Here is the search for a density of 6.69 g/cm³, within 0.30 g/cm³, among 11 crystals of space group P4mm. The density was calculated for one candidate at a time, with r2SCAN in the unnamed plane-wave code. For guidance, the table below gives the known mean atomic mass of each candidate.

```
candidate     mean atomic mass (u)
Fe2Co3Ni3                    58.07
Al3AgPtRh                    81.13
LaInAg2Se2O2                 82.43
Nb2Si2CN                     44.67
GaCoCuRu                     73.32
Ta2CrWN2                    104.29
Mn2Ni3Ir3                   107.83
Ba3HfTi2O9                   55.35
TaAlCu2                      83.76
NbCuRhRu                     90.11
TaAl3Rh2                     77.95
```

Among crystals of space group P4mm, a higher mean atomic mass usually goes with a higher density, at least in earlier results. That steered which candidates I picked.

The first candidate was Al3AgPtRh, with a density of 9.24 g/cm³. That is too high, so the next candidate had a lower mean atomic mass: Fe2Co3Ni3, at 58.07 u. It gave 8.84 g/cm³. Being above the target, this pointed towards a lower mean atomic mass, so I took Nb2Si2CN next, with a mean atomic mass of 44.67 u, and got 6.42 g/cm³. This crystal fits the target, so no further candidates needed checking.